Films that contain lithium: selection by electron affinity

The electron affinity of 14 films that contain lithium is calculated one by one with r2SCAN (VASP 6.6.1) until one reaches 0.977 eV within 0.100 eV. Relaxation was done separately, with PBEsol. Band gap for each candidate, from earlier calculations:

<table>
<tr><th>candidate</th><th>crystal structure</th><th>film</th><th>band gap (eV)</th></tr>
<tr><td>Li2CdSiO4(100)</td><td>C2/m</td><td>14.4 Å</td><td>2.296</td></tr>
<tr><td>NaLiCl2(110)</td><td>P4/mmm</td><td>5.4 Å</td><td>6.277</td></tr>
<tr><td>Li2ZrN2(10-11)</td><td>P-3m1</td><td>7.5 Å</td><td>1.306</td></tr>
<tr><td>LiC(010)</td><td>Immm</td><td>12.0 Å</td><td>3.087</td></tr>
<tr><td>Li2CO3(001)</td><td>C2/c</td><td>11.2 Å</td><td>5.774</td></tr>
<tr><td>LiGaO2(001)</td><td>I4_1/amd</td><td>8.5 Å</td><td>2.083</td></tr>
<tr><td>Li3Al3Cl2F10(110)</td><td>–</td><td>9 Å, Cl at the surface</td><td>6.064</td></tr>
<tr><td>BaLiBi(11-20)</td><td>P-6m2</td><td>12.1 Å</td><td>0.323</td></tr>
<tr><td>LiBiTeSe(100)</td><td>Pmn2_1</td><td>6.7 Å</td><td>0.706</td></tr>
<tr><td>Li2AlGaO4(010)</td><td>C2/m</td><td>7.1 Å</td><td>3.197</td></tr>
<tr><td>Li6SbAs(10-10)</td><td>R-3m</td><td>6.5 Å</td><td>0.804</td></tr>
<tr><td>LiAsSe2(110)</td><td>C2/m</td><td>16.3 Å</td><td>0.307</td></tr>
<tr><td>Rb2LiRhCl6(10-10)</td><td>P-3m1</td><td>17.9 Å</td><td>2.074</td></tr>
<tr><td>LiSbTe2(100)</td><td>P-42_1m</td><td>7.3 Å</td><td>1.036</td></tr>
</table>

For films that contain lithium, earlier results give a trend: where the band gap is larger, the electron affinity is mostly smaller. The choice of candidates follows this. First candidate: LiC(010). Electron affinity: 3.388 eV. Too high, so the search moves to a larger band gap. NaLiCl2(110), with 6.277 eV, gives 1.003 eV. That meets the target of 0.977 eV, so this crystal is the one looked for. Stopped after two runs.